At what share of Au replaced by Ni does the lattice parameter a of AuSn (NiAs type) come to 4.10 Å, within 0.02 Å? Calculations with PBEsol in the unnamed plane-wave code answer this. Values exist only at 0, 16.7, 50, 83.3 and 100 %, with no intermediate settings.

Run one, at 16.7 %, gives 4.26 Å.

The value is too high, and one run does not show which way to go, so 50 % is tried next: 4.11 Å.

The target of 4.10 Å is thus met within the tolerance.